For Cr2Al (I4/mmm), the strain along [001] under uniaxial stress is varied until the volume per atom comes to 12.302 Å³, within 0.005 Å³. The calculations use HSE06 in the unnamed code. Runs are possible at 0, +0.5, +1 and +1.5 % only.

Starting at 0 % gives 12.201 Å³.

The current value is too low. Since stretching a crystal usually gives it more volume, the next run uses +0.5 %, which gives 12.232 Å³.

A linear estimate from the last two runs puts the target near +1.63 %. The next run is at +1.5 %, the closest setting available, and gives 12.301 Å³.

This is within the tolerance, and the search ends after three runs.

All runs described above are listed below in the order in which they were made.

| strain (%) | volume per atom (Å³) |
|---|---|
| 0 | 12.201 |
| 0.5 | 12.232 |
| 1.5 | 12.301 |